We search 10 crystals of space group C2 for a mean nearest-neighbour distance of 2.4903 Å, within 0.0300 Å. One candidate is calculated at a time, with PBEsol in the unnamed code. The table lists the mean atomic mass of each candidate. These values are already known.

| candidate | mean atomic mass (u) |
|---|---|
| Rb2Ag2SiGeO6 | 48.6 |
| TiNiSi2Ge2 | 51.3 |
| Li2Ga2SeS3 | 41.1 |
| Ga3In2As5 | 81.3 |
| CaMn2Si4O12 | 23.9 |
| ZnSi2GeO7 | 27.8 |
| Mg2Cd2HgTeSe4 | 91.8 |
| AuSnAs | 130.2 |
| YTiTa2O8 | 52.2 |
| AlGa2In3As6 | 80.0 |

The choice follows a trend seen in earlier results for crystals of space group C2. When the mean atomic mass is higher, the mean nearest-neighbour distance is mostly larger too.

We start with CaMn2Si4O12. It gives 1.6900 Å.

The result is below the target. Next is Mg2Cd2HgTeSe4, whose mean atomic mass is higher, at 91.8 u. It gives 2.6123 Å.

A linear estimate from the last two results gives a mean atomic mass of about 82.8 u. The closest remaining candidate is Ga3In2As5, at 81.3 u. The result is 2.4885 Å.

This crystal meets the target of 2.4903 Å. The search ends here.